The volume per atom of 10 crystals of space group P4_2/mnm that contain oxygen is calculated one candidate at a time, with PBE in CP2K, until one reaches 12.089 Å³ within 0.200 Å³. The candidates and their known mean atomic mass are as follows.

<table>
<tr><th>candidate</th><th>mean atomic mass (u)</th></tr>
<tr><td>GeO2</td><td>34.9</td></tr>
<tr><td>Al2MoO6</td><td>27.3</td></tr>
<tr><td>NbO2</td><td>41.6</td></tr>
<tr><td>Ga2MoO6</td><td>36.8</td></tr>
<tr><td>ZnO</td><td>40.7</td></tr>
<tr><td>In2MoO6</td><td>46.8</td></tr>
<tr><td>MgSb2O6</td><td>40.4</td></tr>
<tr><td>MgP2O6</td><td>20.2</td></tr>
<tr><td>SiO2</td><td>20.0</td></tr>
<tr><td>HfO2</td><td>70.2</td></tr>
</table>

For crystals of space group P4_2/mnm that contain oxygen, earlier results link a higher mean atomic mass to a larger volume per atom in most cases. The choice follows this rule.

First candidate: HfO2. Its volume per atom comes out as 12.521 Å³. Too high. Next is a crystal with a lower mean atomic mass: In2MoO6, at 46.8 u. It gives 12.868 Å³. The result for In2MoO6 moved away from the target, against the rule of thumb, so mean atomic mass is not all that counts. As the result lies above the target, ZnO is chosen next for its lower mean atomic mass of 40.7 u. It yields 13.055 Å³. Against the rule of thumb, ZnO moved the result away from the target. The mean atomic mass does not decide alone. Since the result lies above the target, a crystal with a lower mean atomic mass is taken next: GeO2, at 34.9 u, which gives 9.886 Å³. The last two results, joined by a straight line, suggest a mean atomic mass of about 38.9 u. The nearest candidate still available is MgSb2O6 at 40.4 u. It gives 12.161 Å³. This meets the target within the tolerance, so the search ends here with this crystal.